### Finding the biaxial strain in the (0001) plane that gives WMoSe4 (P-6m2) a wanted density

Here we search for the biaxial strain in the (0001) plane that gives WMoSe4 (P-6m2) a density of 7.79 g/cm³, within 0.02 g/cm³, using rev-vdW-DF2 in VASP. Only the settings -1, 0, +1 and +2 % are available for runs.

The search begins at +1 %, which gives 7.90 g/cm³.

The value is too high. Since stretching a crystal usually lowers its density, the next setting to try is +2 %, which gives 7.78 g/cm³.

The result is within the tolerance, so no more runs are needed. The search took two runs.